### Searching crystals of space group Immm for a given maximum zone-centre phonon frequency without LO shift

The search covers 10 crystals of space group Immm. For each candidate, VASP calculates the maximum zone-centre phonon frequency without LO shift with PBE. The target is 582 cm⁻¹, with a tolerance of 20 cm⁻¹.

Earlier calculations provide the starting data. The table lists the volume per atom for each candidate.

| candidate | volume per atom (Å³) |
|---|---|
| Al2Ni | 13.52 |
| MgPb2SeS2 | 24.96 |
| TiSi3O8 | 8.72 |
| Na2NiO2 | 12.67 |
| Lu2InN3 | 13.31 |
| TiGe3O8 | 10.02 |
| Pb5SeS4 | 27.68 |
| TiSn3O8 | 12.15 |
| Ce2ZrO6 | 12.76 |
| Mg2ZnS3 | 17.45 |

The choice of candidates is guided by earlier results for crystals of space group Immm. In these, the maximum zone-centre phonon frequency without LO shift is mostly lower when the volume per atom is larger. The search begins with Mg2ZnS3, which gives a maximum zone-centre phonon frequency without LO shift of 285 cm⁻¹. The target is higher than this result. The next choice is TiGe3O8, whose volume per atom is smaller, at 10.02 Å³. It gives 795 cm⁻¹. The last two results define a straight line in volume per atom. This line meets the target near 13.12 Å³. Lu2InN3 is nearest to that, at 13.31 Å³, and gives 519 cm⁻¹. From the two latest results, a linear estimate puts the target at a volume per atom of 12.56 Å³. The next candidate is Na2NiO2, whose volume per atom is 12.67 Å³. The calculation gives 573 cm⁻¹. The target of 582 cm⁻¹ is met by this crystal. The search stops after four runs.